We have 15 point defects in crystals that contain molybdenum and want the one whose change in volume per atom is -0.96 %, give or take 0.10 %. Each candidate is calculated separately with EAM in LAMMPS.

Previous calculations have already provided the distance to the site's neighbours of all candidates, as shown here:

| candidate | crystal structure | defect | mean distance to neighbours (Å) |
|---|---|---|---|
| W3Mo2 | I4/mmm | Ta-doped, cell of 25 atoms | 2.74 |
| TaCo3Ni3Mo | Amm2 | Ti-doped, cell of 32 atoms | 2.61 |
| WMo5 | P2/m | 25% Ta | 2.74 |
| Ta2W2Mo | R3m | Ti-doped, cell of 35 atoms | 2.79 |
| Ta2WMo2 | I4mm | 10% Pb | 2.90 |
| WMo4 | C2/m | 3.57% Ta | 2.74 |
| TiMo | CsCl type | Zr-doped, cell of 32 atoms | 2.80 |
| W7Mo | P-4m2 | 7.14% Zr | 3.01 |
| Mo | bcc | 3.12% Pb | 2.84 |
| AlPtMo6 | Pm-3 | Au-doped, cell of 32 atoms | 2.84 |
| W5Mo | Cmmm | 5% Ta | 2.75 |
| Ti2Mo5 | Fmmm | 20% Ta | 2.80 |
| NiMo | P4/mmm | 25% W, +1.6% biaxial strain in the (001) plane | 2.66 |
| TaMo5 | Cmmm | 10% Pb | 2.86 |
| TaWMo2 | Cmm2 | 11.1% Ti | 2.78 |

For point defects in crystals that contain molybdenum, previous results suggest that the distance to the site's neighbours and the change in volume per atom tend to rise together. So a candidate with a larger distance to the site's neighbours is likely to have a larger change in volume per atom as well.

First up is WMo4 with 3.57% Ta, with a change in volume per atom of 0.32 %.

To bring the value down, the next candidate needs a smaller distance to the site's neighbours. That is NiMo with 25% W, with 2.66 Å, which gives -0.95 %.

So this crystal is the one, found after two runs.